Crystals that contain aluminium: locating a target effective electron mass

Given 11 crystals that contain aluminium, we look for one whose effective electron mass equals 0.140 mₑ within 0.020 mₑ, calculating candidates one by one with PBEsol in VASP. For each candidate, the minimum direct gap from earlier calculations is:

```
candidate    structure  minimum direct gap (eV)
Al6GaSb7         I-4m2                     0.91
Al2GaIn5N8          Cm                     0.53
YAl4GaN6            Cm                     2.94
Al3Ga4P7           R3m                     1.77
Al6SbAs2P3          C2                     1.03
Al2GaIn3N6        P31m                     0.76
VAlC2              R3m                     1.45
KAl2TlF8          Cmmm                     5.85
ZnAl3GaCdO8        R3m                     2.82
AlGa6As5P2         R3m                     0.75
Sc3AlCd2O8        R-3m                     2.50
```

Among crystals that contain aluminium, a larger minimum direct gap mostly goes with a larger effective electron mass, according to earlier results. The search uses this rule. We begin with Al2GaIn3N6 and obtain 0.119 mₑ. The result falls short of the target. We therefore choose Al6GaSb7, whose minimum direct gap is larger (0.91 eV), and obtain 0.143 mₑ. The target is met by Al6GaSb7, which gives 0.143 mₑ. This required two runs.